### Selection of crystals of four elements by minimum direct gap

Calculations with PBE+D3(BJ) in SIESTA are made, one candidate after another, to find which of 12 crystals of four elements reaches a minimum direct gap of 1.53 eV within 0.05 eV. Structural relaxation preceded these calculations and was carried out with PBE. Each candidate is listed below with its mean atomic mass, a quantity already known:

```
candidate,mean atomic mass (u)
Mg2ZnTe2S (P3m1),67
BeCdTeSe (P3m1),82
AlGaIn2O6 (R3),42
MgAlInO4 (R3m),33
Al2GaAsP2 (Imm2),43
CsRbSnBr6 (F-43m),91
AlGa2Sb2As (Imm2),81
MgZn2Cd3S6 (P3m1),57
AlGa2As2P (P3m1),58
Mg4CdTeS4 (R3m),47
Al4InAs2P3 (R3m),47
Cs2Au2Br5Cl (Fmm2),109
```

The choice follows a trend seen in earlier results for crystals of four elements, in which a higher mean atomic mass mostly goes with a smaller minimum direct gap.

1. For AlGaIn2O6, the first candidate, the calculation yields 1.94 eV.
2. As the result exceeds the target, the next candidate should have a higher mean atomic mass. MgZn2Cd3S6, with 57 u, gives 1.53 eV.

This crystal therefore meets the requirement, and the search ends.